Let us ask at what biaxial strain in the (0001) plane the strain normal to the plane of SrCaO2 (R-3m) equals -1.9 %, allowing a tolerance of 0.2 %. The answer comes from calculations with rigid-ion Morse, made in LAMMPS. We are restricted to the settings -2, -1, +1 and +2 %, since these are the only ones for which calculations can be run.

We begin at +1 % and obtain -1.0 %. It helps here to recall that a crystal that is stretched in a plane usually gets thinner across it. The value obtained so far is too high, so the next run uses +2 %, on the side this indicates, and yields -2.0 %. The target of -1.9 % is thus met within the tolerance, and the search ends. Exactly -1.9 % would lie, by interpolation between the runs, at about +1.90 %.